**Screening crystals that contain lithium by band gap**

Target: a band gap of 2.89 eV, give or take 0.10 eV. Candidates: 14 crystals that contain lithium. Method: optB88-vdW in CP2K, one crystal per run. Earlier calculations give the formation energy for each candidate, as follows.

```
candidate   structure  formation energy (eV/atom)
LiPdSi2          Cmcm                     -0.2096
LiCuCl2        P4/mmm                     -1.2674
LiCuH2         P4/mmm                     -0.1173
LiTaSe2      P6_3/mmc                     -1.0456
Li2TaNbS6          R3                     -1.1960
LiCuBrCl         P3m1                     -1.1949
LiIn             R-3m                     -0.1877
KLiSn4Br10       I422                     -1.2793
KLiSn4I10        I422                     -1.0484
Li2GaInS4         I-4                     -1.1599
LiIn        CsCl type                     -0.3007
Cs2LiBiCl6      Fm-3m                     -1.8915
LiIn            Fd-3m                     -0.2732
NaLiTaNbS6         R3                     -1.1603
```

For crystals that contain lithium, earlier results point one way: a higher formation energy mostly comes with a smaller band gap. The choice of candidate follows this.

First candidate: LiTaSe2. Its band gap comes out at 0.70 eV. Too low. So next a crystal with a lower formation energy: Cs2LiBiCl6, whose formation energy is -1.8915 eV/atom. It gives 3.54 eV. The result is above the target, so we move to a higher formation energy. KLiSn4Br10 has -1.2793 eV/atom and gives 2.33 eV. After three runs, the search ends without a match. The rule behind the search, together with the results, puts the formation energy of the wanted crystal between -1.8915 eV/atom and -1.2793 eV/atom, and no candidate we have not yet tried lies in that interval. The nearest result was for KLiSn4Br10, with 2.33 eV.